At which biaxial strain in the (100) plane does the volume per atom of Ce2InCoAg (Pmc2_1) come to 23.288 Å³, within 0.040 Å³? This is answered by MACE-MPA-0 calculations carried out in MACE. Calculations can be carried out only at -2, -1, 0, +1 and +2 %.

A first run is made at 0 %, giving 22.910 Å³.
It is known that stretching a crystal usually gives it more volume. With the current value too low, +2 % was therefore chosen next, and 23.270 Å³ was obtained.
This is within the tolerance, and the search ends.